**Search over share of As replaced by P for a target mean nearest-neighbour distance of GaInSbAs (P3m1)**

To find out which share of As replaced by P brought the mean nearest-neighbour distance of GaInSbAs (P3m1) to 2.5173 Å (within 0.0040 Å), I did a series of calculations in VASP 6.6.1 with PBE. I was limited to runs at 0, 25, 50, 75 and 100 %, so no intermediate settings were tried.

I started at 75 %, which gave 2.5313 Å.

Too high, and one point was not enough to know the direction. A second run at 50 % gave 2.5455 Å.

A straight line through the last two runs reached the target at about 100 %. The nearest available setting was 100 %, which gave 2.5178 Å.

That matched the target of 2.5173 Å within the tolerance, so I stopped.